### Adjustment of biaxial strain in the (0001) plane for a prescribed volume per atom of WMo3S8 (P-6m2)

Sought: the biaxial strain in the (0001) plane that gives WMo3S8 (P-6m2) a volume per atom of 17.453 Å³, within 0.030 Å³. All runs were made with PBE+D3(BJ) in VASP. No settings other than -1, -0.5, 0, +0.5 and +1 % were considered in the calculations.

The value obtained in the first run, at +1 %, is 17.590 Å³. The next run used 0 %, which gave 17.301 Å³. This setting was chosen on the side indicated by physics, since stretching a crystal usually gives it more volume and the preceding value was too high. A straight line through the last two runs reaches the target at about +0.53 %. The nearest available setting is +0.5 %, which gives 17.445 Å³. The target is met: +0.5 % gives 17.445 Å³, after three runs in total.